Which of 9 crystals that contain nitrogen has a minimum direct gap of 1.74 eV, within 0.10 eV? The minimum direct gap is calculated with HSEsol in VASP for one candidate at a time. The crystal structures had been relaxed beforehand with PBE. The candidates and their known mean atomic masses are as follows.

```
candidate  structure  mean atomic mass (u)
YAlIn2N4        P3m1                    50
Hf3Si3N8          Pm                    52
GaIn3N4        P-43m                    59
ScAlGaN3        P3m1                    31
MgSiN2           R3m                    20
Si3N4          I-43d                    20
YAl2GaN4        P3m1                    34
ScAl2GaN4         Cm                    28
SiSnN2O           Cc                    38
```

Previous results for crystals that contain nitrogen show mean atomic mass and minimum direct gap mostly moving in opposite directions, those with a higher mean atomic mass having a smaller minimum direct gap. This guides the selection. The first candidate is SiSnN2O, whose minimum direct gap comes out as 3.66 eV. To bring the value down, a crystal with a higher mean atomic mass is needed. GaIn3N4, with 59 u, gives 0.78 eV. The last two results, joined by a straight line, point to a mean atomic mass of about 52 u. The next candidate is Hf3Si3N8, whose mean atomic mass of 52 u comes closest, and it gives 3.34 eV. Taken together, the results and the rule that guided the search place the wanted crystal at a mean atomic mass between 52 u and 59 u. None of the candidates not yet computed falls in this interval, so the search ends without a match. The closest result is that of GaIn3N4, at 0.78 eV.